Which biaxial strain in the (001) plane gives Ba2ZrSi2O8 (P4bm) the wanted mean nearest-neighbour distance

The question for Ba2ZrSi2O8 (P4bm) is which biaxial strain in the (001) plane gives a mean nearest-neighbour distance of 1.815 Å within 0.001 Å. Runs with PET-MAD-S 1.6 in UPET settle it. The available runs cover -3, -1.5, 0, +1.5 and +3 % and no other settings.

Starting from 0 %, the calculation returns 1.820 Å. So far the result is too high. It is known that stretching a crystal usually moves its atoms apart. This points to -1.5 % as the next setting, which yields 1.815 Å. The result is close enough to 1.815 Å, and no further runs are needed.